Question: at which pressure does the volume per atom of CsPt2Se3 (R-3m) reach 26.5 Å³, within 0.2 Å³? Calculations with PBE in CP2K 2026.2 are used to answer it. The available settings are restricted to 0, 2, 4 and 6 GPa.

Starting point: 0 GPa, with a result of 30.4 Å³.

So far the result is too high. It is known that pressure lowers the volume per atom. The next setting is therefore 4 GPa, and it yields 26.6 Å³.

This meets the target of 26.5 Å³ within the tolerance, and the search is complete after two runs.